Calculations in VASP 6.6.1 with revPBE give the volume per atom of one candidate at a time. The search covers 12 crystals of four elements. The target is 36.56 Å³, within 0.50 Å³. We already have the mean atomic mass for all candidates:

```
candidate,structure,mean atomic mass (u)
SnPbBiP,R3m,141.47
AlBAsN,R3m,31.68
Sr2ZrGeO6,Fm-3m,43.51
TiNbAl4Ru2,P-4m2,56.36
Sr3MgNb2O9,P-3m1,41.13
HfAl2W3C2,P3m1,101.00
VSnPbC,Pmm2,97.22
Ba2NbInO6,P4/mmm,57.84
Sr2ZrHfO6,Fm-3m,54.09
Sr2HfSnO6,Fm-3m,56.84
Ba2YNbO6,P4/mmm,55.25
SiGeSn2O8,P-1,38.84
```

For crystals of four elements, earlier results help. When the mean atomic mass is higher, the volume per atom is mostly larger as well. The choice follows this trend.

The search begins with VSnPbC. It gives 24.08 Å³. Below target, so the search turns to a higher mean atomic mass. SnPbBiP has 141.47 u and gives 36.28 Å³. Close enough. This is the crystal with a result near 36.56 Å³, and no more candidates are needed.